Calculations with LDA in FLEUR serve to determine the biaxial strain in the (11-20) plane at which AlP (wurtzite) reaches a band gap of 1.563 eV, within 0.040 eV. The crystal structures had been relaxed with r2SCAN before these calculations. Calculations can be carried out only at the following settings: -3.6, -2.4, -1.2 and 0 %.

The first run, at 0 %, gives 1.804 eV. With the first run at the end of the available range and its result too high, all remaining candidates lie on one side. −2.4 % is tried next and gives 1.312 eV. Using a straight line through the last two runs, the estimate is about −1.2 %. The nearest setting, −1.2 %, yields 1.561 eV. Here the result falls within the tolerance, which concludes the search.